# Matching a required band gap within a set of crystals that contain potassium

This search looked for a crystal among 10 crystals that contain potassium whose band gap was 2.80 eV to within 0.10 eV. Each candidate was calculated separately with HSE06 in VASP 6.6.1. Before these calculations, the structures had been relaxed with PBEsol.

The candidates and their known mean atomic mass were as follows.

\begin{tabular}{lrr}
\hline
candidate & structure & mean atomic mass (u) \\
\hline
CsKPb2I6 & P4/mmm & 134.78 \\
KTi2BiO6 & I-42m & 43.98 \\
CsKAg2O2 & Immm & 69.96 \\
K4TiO4 & P-1 & 29.81 \\
KAg2AsO4 & I-42m & 49.22 \\
CsK3S6 & Cm & 44.26 \\
KLaO2 & R-3m & 52.50 \\
K2ClF & P4/mmm & 33.16 \\
KFeSe2 & C2/c & 63.22 \\
CsK3Ag4O4 & Imm2 & 62.14 \\
\hline
\end{tabular}

Among crystals that contain potassium, a higher mean atomic mass had mostly gone with a smaller band gap in earlier results, and the choice was guided by this.

KAg2AsO4 was calculated first and gave 1.71 eV. Being too low, the value called for a crystal with a lower mean atomic mass. K4TiO4, at 29.81 u, was chosen and gave 4.76 eV. A straight line through the last two results gave about 42.28 u for the mean atomic mass at the target. The candidate left closest to this was KTi2BiO6, at 43.98 u, and it gave 3.56 eV. Being too high, the value called for a crystal with a higher mean atomic mass. CsK3S6, at 44.26 u, was chosen and gave 2.50 eV. Outcome of the search: no match. Following the results and the rule used to choose candidates, the mean atomic mass of the wanted crystal was expected to lie between 43.98 u and 44.26 u. No untried candidate was in that window. The closest value, 2.50 eV, came from CsK3S6.